### Crystals of two elements: crystal with a given maximum zone-centre phonon frequency without LO shift

Question: which of the 16 crystals of two elements has a maximum zone-centre phonon frequency without LO shift of 786 cm⁻¹, within 10 cm⁻¹? The maximum zone-centre phonon frequency without LO shift is calculated with Tersoff in LAMMPS, one candidate at a time. For each candidate, the mean nearest-neighbour distance is already available from earlier calculations:

```
candidate,structure,mean nearest-neighbour distance (Å)
Si3Ge,C2/m,2.3647
SiGe,Pmm2,2.3817
Si3Ge,Imm2,2.3626
Si9Ge,Cm,2.3557
SiGe,P2_1/m,2.3773
SiGe,Ama2,2.3794
Si9Ge,R3m,2.3555
SiO2,P6_322,1.6383
GaN,zinc blende,1.9479
SiGe3,R3m,2.4122
SiGe3,P6_3mc,2.4122
SiGe2,Imm2,2.4074
SiGe,Pmma,2.3824
Si5Ge,I-4m2,2.3616
GaAs,Pa-3,2.3696
Si3Ge5,P-43m,2.4076
```

Trend for crystals of two elements from earlier results: larger mean nearest-neighbour distance, mostly lower maximum zone-centre phonon frequency without LO shift. The candidates are chosen accordingly. First candidate: SiGe (Pmm2), with a maximum zone-centre phonon frequency without LO shift of 503 cm⁻¹. Since the last result is too low, the next candidate has a smaller mean nearest-neighbour distance: GaN, at 1.9479 Å, giving 788 cm⁻¹. This crystal is the one sought, and the search ends.